The pressure at which the lattice parameter a of HfPtTe4 (P2/m) reaches 6.25 Å, within 0.02 Å, was determined from r2SCAN+D3(BJ) calculations performed with VASP 6.6.1. The search is limited to the values 0, 1, 2 and 4 GPa, at which calculations can be performed.

The first calculation, performed at 0 GPa, yielded 6.43 Å. The value obtained so far was too high. Since pressure usually shortens the lattice parameters, the search moved to 1 GPa, which gave 6.26 Å. With this value, the target is reproduced within the tolerance, and the search was terminated.